Calculations with LDA in CP2K 2026.2 are used to determine the pressure at which the density of NiCu2Ag3Sn2 (R3m) equals 10.536 g/cm³, within 0.040 g/cm³. Calculations can be carried out at the following settings only: 0, 4, 8 and 12 GPa.

First, the calculation is carried out at 0 GPa. The result is 9.955 g/cm³.

It is known that pressure raises the density. With the current value too low, the setting is therefore moved to 4 GPa, and 10.253 g/cm³ is obtained.

Drawing a straight line through the two most recent results places the target at about 7.8 GPa. The calculation is carried out at 8 GPa, the setting closest to this, giving 10.519 g/cm³.

The result agrees with the target within the tolerance, so the search is stopped after three runs.